Among 12 crystals that contain magnesium, one is sought whose Debye temperature equals 495.28 K to within 10.00 K. Candidates are calculated one by one with rigid-ion Morse in LAMMPS.

The table lists the volume per atom of each candidate, taken from earlier calculations.

| candidate | structure | volume per atom (Å³) |
|---|---|---|
| Mg4ZrSiO8 | C2/m | 11.11 |
| CaMgCr4O8 | F-43m | 11.43 |
| Mg2ScAl3O8 | R-3m | 10.10 |
| MgZnSn2O6 | Cm | 12.00 |
| MgZnGeO4 | Imma | 10.35 |
| Mg3ZnSn2O8 | Pm | 11.12 |
| MgZn3Ge2O8 | R-3m | 10.12 |
| Mg4ZrGeO8 | C2/m | 11.30 |
| MgGeSnO5 | Amm2 | 11.81 |
| Mg2Zn3O5 | Imm2 | 11.84 |
| MgGeO3 | R32 | 9.79 |
| Mg3ZnO4 | Cmmm | 9.41 |

In earlier results for crystals that contain magnesium, the volume per atom and the Debye temperature mostly move in opposite directions: a larger volume per atom comes with a lower Debye temperature. The search uses this. The calculation for MgZnGeO4, the first candidate, yields 625.79 K. The result exceeds the target. The next candidate should have a larger volume per atom, and Mg4ZrGeO8, at 11.30 Å³, is chosen. It yields 590.54 K. Since the value is too high, the search moves to a larger volume per atom. MgZnSn2O6, with 12.00 Å³, gives 364.08 K. By a linear estimate from the last two results, the target corresponds to a volume per atom near 11.59 Å³. CaMgCr4O8, with 11.43 Å³, is the closest remaining candidate and gives 491.94 K. The target was 495.28 K. This crystal meets it within the tolerance, so the search stops here.